## Finding a crystal with a set Young's modulus among crystals of space group Pm-3m

Among 8 crystals of space group Pm-3m, one with a Young's modulus of 66.7 GPa is sought. The tolerance is 4.0 GPa. Candidates are calculated one after another with optB88-vdW in CP2K.

Earlier calculations give the formation energy for every candidate. They are listed below.

```
candidate,formation energy (eV/atom)
Cd4Te3S,-0.404
Cs3RbH4,-0.297
CdPb3Se4,-0.575
SnPb3Te4,-0.412
Cd3PbSe4,-0.524
CsRb3H4,-0.294
Ti3AuC,-0.716
LaSc3As4,-1.370
```

For crystals of space group Pm-3m, earlier results link formation energy and Young's modulus. A higher value of one mostly comes with a lower value of the other. The choice of candidates follows this. The first candidate is LaSc3As4. Its Young's modulus comes out as 121.6 GPa. This result is too high. A crystal with a higher formation energy is therefore next. This is CdPb3Se4, with a formation energy of -0.575 eV/atom. It gives 64.4 GPa. The result matches the target of 66.7 GPa within the tolerance. The search ends with this crystal.